We search 10 sheets that contain cadmium for an ionisation energy of 6.434 eV, within 0.070 eV, calculating one candidate at a time with r2SCAN in GPAW. Each crystal structure had been relaxed with PBEsol beforehand. Known from earlier work, the band gap of each candidate is shown below.

```
candidate	band gap (eV)
CdI2	2.967
ZnCdCl4	4.904
TiCdBr3Cl3	1.979
CaCdCl4	4.883
MgCdCl4	5.011
CdHgCl4	3.407
CdBi2S4	1.478
TiCdBr6	1.784
CdS	1.197
TiCdCl6	2.402
```

Among sheets that contain cadmium, a larger band gap has mostly gone with a higher ionisation energy in earlier results, and the search uses this.

First comes TiCdBr6, whose ionisation energy is 7.346 eV.

This is too high, so a crystal with a smaller band gap is next: CdS, with 1.197 eV. It gives 5.413 eV.

The last two results, joined by a straight line, reach the target at a band gap of about 1.507 eV. Next comes CdBi2S4, the closest left at 1.478 eV, which gives 6.410 eV.

Its value matches the target of 6.434 eV within the tolerance, so this is the crystal the search looked for.